Goal: find the biaxial strain in the (001) plane at which Sc2GeTe2Se2 (I-4m2) has a volume per atom of 25.921 Å³ (±0.080 Å³). All runs used PBE in VASP. Runs are only available at -3.6, -2.4, -1.2 and 0 %.

I started at 0 % and got 26.447 Å³. Since stretching a crystal usually gives it more volume and the value so far is too high, -1.2 % is the next setting to try. It gives 25.907 Å³.

That is close enough, so the search stops after two runs. Between the runs, exactly 25.921 Å³ corresponds to about -1.17 % by interpolation.